The aim is to find the biaxial strain in the (100) plane that brings the density of Al2Ga3InP6 (Cm) to 3.35 g/cm³, with a tolerance of 0.01 g/cm³. Runs were done with GFN1-xTB in tblite. Only a fixed set of settings can be used for the runs, namely 0, +0.8, +1.6 and +2.4 %.

At +0.8 %, a value of 3.42 g/cm³ is obtained.

The value so far is too high. Since stretching a crystal usually lowers its density, the next run uses +2.4 %, which gives 3.35 g/cm³. That lies within the tolerance, and no further runs were needed.